The question addressed here is which pressure brings the mean nearest-neighbour distance of Si2GeSnO8 (Pm) to 1.807 Å, to within 0.001 Å, and it is answered by a series of rigid-ion Morse calculations with LAMMPS. Only the settings 0, 2.5, 5 and 7.5 GPa are admissible in the runs, which means that the search proceeds over these values alone.

The first run, at 5 GPa, gives 1.812 Å.

As the current result is too high and pressure usually brings the atoms closer together, the search continues on the side this indicates, with 7.5 GPa. That run gives 1.808 Å.

Since this falls inside the tolerance, the search ends, after two runs in total.